This report tracks a search among 9 crystals of two elements for a band gap of 2.41 eV within 0.10 eV, using r2SCAN+SOC in the unnamed plane-wave code, one candidate per run.

Known mean atomic masses of the candidates:

| candidate | mean atomic mass (u) |
|---|---|
| InP (wurtzite) | 72.9 |
| K2Te (antifluorite) | 68.6 |
| SbAs (R3m) | 98.3 |
| RuSb2 (Pnnm) | 114.9 |
| Li2Te (antifluorite) | 47.2 |
| Na2Te (antifluorite) | 57.9 |
| AuZn (CsCl type) | 131.2 |
| InI (Cmcm) | 120.9 |
| AlSb (zinc blende) | 74.4 |

For crystals of two elements, earlier results link a higher mean atomic mass mostly to a smaller band gap. The next candidate is chosen accordingly. Run 1, RuSb2: 0.19 eV. The value falls short, so we choose a lower mean atomic mass. Na2Te, with 57.9 u, gives 2.44 eV. This crystal fits the target within tolerance, so the search stops here.